Finding the share of B replaced by Al that gives BN (P-6m2) a chosen density

For BN (P-6m2), the question is which share of B replaced by Al brings the density to 2.43 g/cm³ within 0.02 g/cm³. Calculations with rVV10 in Quantum ESPRESSO 7.5 were used to find out. Because the available runs cover just 0, 16.7, 50, 83.3 and 100 %, the question can only be answered to the resolution of these settings.

The first run, at 0 %, gives 2.27 g/cm³. The first run used the setting at one end of the available range, and the value it gave was too low. This meant that only the settings on one side of it were left to try, so the next run used 16.7 %, which gave 2.32 g/cm³. A straight line through the last two runs reaches the target at about 53 %. The nearest available setting is 50 %, which gives 2.43 g/cm³. This lies close enough to the target of 2.43 g/cm³, and the search was therefore stopped after three runs.